## Locating a wanted defect formation energy among copper interstitials in crystals that contain sulfur

The defect formation energy of 8 copper interstitials in crystals that contain sulfur is calculated one by one with PET-MAD-S 1.6 in UPET 0.3.1 until one comes within 0.03 eV of 0.70 eV. For each candidate, the maximum shift of a host atom is already known from earlier calculations and is given below.

| candidate | crystal structure | defect | max. shift of a host atom (Å) |
|---|---|---|---|
| CuAsS | Pnma | Cu interstitial, cell of 25 atoms | 0.11 |
| Mg5TeS4 | R-3m | Cu interstitial, cell of 31 atoms | 0.17 |
| InBiS3 | P2_1/m | Cu interstitial, cell of 31 atoms | 0.38 |
| Zn2CdSeS2 | I-4m2 | Cu interstitial, cell of 31 atoms | 0.10 |
| In2S3 | R-3c | Cu interstitial, cell of 31 atoms | 0.29 |
| YTlS2 | R-3m | Cu interstitial, cell of 29 atoms | 0.64 |
| MgZn2S3 | I-4m2 | Cu interstitial, cell of 31 atoms | 0.09 |
| Cd4SeS3 | P3m1 | Cu interstitial, cell of 33 atoms | 0.14 |

Since earlier results for copper interstitials in crystals that contain sulfur show that those with a larger maximum shift of a host atom mostly have a lower defect formation energy, the maximum shift of a host atom of each candidate offered a guide to where its defect formation energy would lie.

The Cu interstitial in Zn2CdSeS2 is calculated first. Its defect formation energy is 1.51 eV. The result lies above the target. The next candidate therefore has a larger maximum shift of a host atom: the Cu interstitial in In2S3, at 0.29 Å, which gives 0.71 eV. With this, the search has found the crystal it was looking for after two runs.